Target: an in-plane stress of 2.31 GPa for SnCO4 (Cc), within 0.20 GPa. The setting varied is biaxial strain in the (001) plane, and each run uses PET-MAD-S 1.6+D3(BJ) in UPET. Only the following settings can be calculated: -2, -1, +1 and +2 %.

The first run, at −1 %, gives −1.16 GPa. Because more stretching needs more tensile stress, a value that is too low points towards +1 %. That setting yields 1.13 GPa. By a linear estimate the target lies at about +2.0 %. The nearest setting is +2 %, and it returns 2.20 GPa. This is within the tolerance, so the search ends.